Which of 12 crystals of space group R3m that contain phosphorus has an elastic constant C11 of 130.1 GPa, within 4.0 GPa? Candidates are calculated one after another with MACE-MPA-0 in MACE 0.3.16.

The mean nearest-neighbour distance of each candidate is known from earlier calculations and is listed below.

```
candidate    mean nearest-neighbour distance (Å)
Rb4ZnAsP                                   2.973
Al3B2As3P2                                 2.206
GaBP2                                      2.077
Al2In3As4P                                 2.519
Al2B2Sb2AsP                                2.208
V2MnCoP2                                   2.319
Ga2In3AsP4                                 2.504
Al5B2As5P2                                 2.296
AlSbP2                                     2.437
Al4SbAsP2                                  2.425
Al6GaP7                                    2.377
Al3In2As3P2                                2.454
```

In choosing among the candidates, use is made of the observation that, for crystals of space group R3m that contain phosphorus, a larger mean nearest-neighbour distance mostly goes with a lower elastic constant C11.

The first candidate is Al3B2As3P2, with an elastic constant C11 of 136.3 GPa.

Too high. A larger mean nearest-neighbour distance is chosen next, that of Al2B2Sb2AsP (2.208 Å), which yields 151.0 GPa.

The value for Al2B2Sb2AsP departs from the target despite the rule of thumb, indicating that the mean nearest-neighbour distance is not decisive by itself. The search proceeds. Since the value is too high, Al5B2As5P2 is calculated next for its larger mean nearest-neighbour distance of 2.296 Å. The result is 129.7 GPa.

The target of 130.1 GPa is met by Al5B2As5P2 at 129.7 GPa after three runs.